This search looks for the pressure at which the minimum direct gap of LiCl (rock salt) comes to 7.796 eV, within 0.060 eV, using r2SCAN in Quantum ESPRESSO 7.5. Before these calculations, we relax all crystal structures with PBEsol. The search is limited to the settings 0, 2, 4 and 6 GPa.

A first run at 0 GPa returns 7.347 eV. Because the first run already sits at an extreme setting and its value is too low, the search can only move in one direction. The next run takes 2 GPa and yields 7.671 eV. The result moves toward the target but falls short, so we continue to 4 GPa and obtain 7.960 eV. The target of 7.796 eV lies between the results for 2 GPa and 4 GPa, which are neighbouring settings, but neither result falls within the tolerance. The closest is 2 GPa, with 7.671 eV. A straight line between the two results reaches the target at about 2.9 GPa.